### Finding a crystal with a wanted formation energy among crystals that contain lanthanum

Among 12 crystals that contain lanthanum, which reaches a formation energy of −0.52 eV/atom to within 0.10 eV/atom? Calculations with VASP 6.6.1 at the rSCAN level, one crystal at a time, decide it. Below are the mean nearest-neighbour distances of the candidates, as found in earlier calculations.

```
candidate	mean nearest-neighbour distance (Å)
LaYBe3As4 (P-6m2)	2.3577
LaLuO3 (P3m1)	2.2625
LaTeF (P6_3mc)	2.7536
La2Be3As4 (P-6m2)	2.3790
NaLaHf2O6 (Fm-3m)	2.2040
LiLaAg2 (P4/mmm)	3.1249
NaLaTi2Se6 (Amm2)	2.5353
LaPb3 (Cu3Au type)	3.4966
LaMg2 (cubic Laves)	3.2829
NaLaSn2O6 (Fm-3m)	2.1801
LaAlO3 (cubic perovskite)	2.0452
LaScO3 (P3m1)	2.1906
```

Earlier results for crystals that contain lanthanum show that those with a larger mean nearest-neighbour distance mostly have a higher formation energy, which guides the choice.

1. For NaLaTi2Se6, the first candidate, the result is −1.36 eV/atom.
2. Too low. Next is LaTeF, with the larger mean nearest-neighbour distance of 2.7536 Å, giving −2.88 eV/atom.
3. The result for LaTeF went against the expected trend, so factors besides the mean nearest-neighbour distance matter. The search goes on. Since the value is too low, we pick LaPb3 with its larger mean nearest-neighbour distance (3.4966 Å) and obtain −0.54 eV/atom.

That is within tolerance. This crystal is the one looked for, and the search ends.